## Screening crystals with the wurtzite structure by lattice parameter a

To find which of 10 crystals with the wurtzite structure reaches a lattice parameter a of 3.19 Å (within 0.04 Å), I calculated candidates one after the other using vdW-DF-cx in SIESTA 5.4.2.

For guidance I had the mean atomic mass of all candidates already, as in this table.

```
candidate  mean atomic mass (u)
ZnO                          41
CuSe                         71
SiSn                         73
LiBr                         43
LiI                          67
ZnS                          49
LiF                          13
BN                           12
ZnSe                         72
BP                           21
```

The guide here was a trend from earlier results for crystals with the wurtzite structure, in which a higher mean atomic mass mostly comes with a larger lattice parameter a.

First up was CuSe, with a result of 3.77 Å.

Since the result was too high, I moved to a crystal with a lower mean atomic mass, ZnS (49 u), and got 3.80 Å.

For ZnS the result went the opposite way from what the mean atomic mass suggested, so the mean atomic mass is not the only factor. To bring the value down, I chose BP, with a lower mean atomic mass of 21 u, and it gave 3.21 Å.

Since this is within the tolerance, this crystal is the answer, found after three runs.